## The biaxial strain in the (001) plane that gives ZnGa2S4 (I-4) a chosen mean nearest-neighbour distance

Task: find the biaxial strain in the (001) plane at which the mean nearest-neighbour distance of ZnGa2S4 (I-4) reaches 2.287 Å, within 0.001 Å. Calculations with AM05 in VASP answer this. Runs are possible only at -2, -1, 0, +1 and +2 %.

Starting at 0 % yields 2.292 Å.
Current value: too high. It is known that stretching a crystal usually moves its atoms apart. Accordingly, −2 % comes next and gives 2.285 Å.
From the last two runs, a linear estimate gives roughly −1.4 %. −1 % is the nearest setting on offer, and it yields 2.290 Å.
No setting hits the target. −2 % and −1 % are neighbours, and 2.287 Å lies between their results, but neither result is within the tolerance. Closest is −2 %, with 2.285 Å. A straight line between the two reaches 2.287 Å at about −1.6 %.